Which of 11 crystals of space group P2/m comes to a volume per atom of 25.70 Å³, within 0.60 Å³, was determined through successive PBEsol calculations in VASP, one candidate per run.

Each candidate's mean atomic mass, which is known in advance, appears in the following table.

\begin{tabular}{lr}
\hline
candidate & mean atomic mass (u) \\
\hline
SnPbTeSe & 133.1 \\
Co2PtRuSi8 & 53.2 \\
SrHf5 & 163.3 \\
Ir2RuMoSi8 & 67.2 \\
CaTiCd4Sb4 & 102.5 \\
BaCaMg4As4 & 57.4 \\
HfTiW2O8 & 60.2 \\
FeRuS4 & 47.5 \\
ScGaN2 & 35.7 \\
FeNi & 57.3 \\
HfRu2MoO8 & 50.4 \\
\hline
\end{tabular}

In earlier results for crystals of space group P2/m, the mean atomic mass and the volume per atom mostly rise together, and this relation guided which candidate came next.

Starting with HfRu2MoO8, the calculation gives a volume per atom of 11.07 Å³.

As the value is below the target, SnPbTeSe is chosen next for its higher mean atomic mass of 133.1 u, and it gives 29.73 Å³.

From the last two results, a linear estimate points to a mean atomic mass of about 115.2 u. Among the crystals not yet calculated, CaTiCd4Sb4 lies nearest, at 102.5 u, and gives 25.91 Å³.

Its result meets the target of 25.70 Å³ within the tolerance, which identifies it as the crystal sought.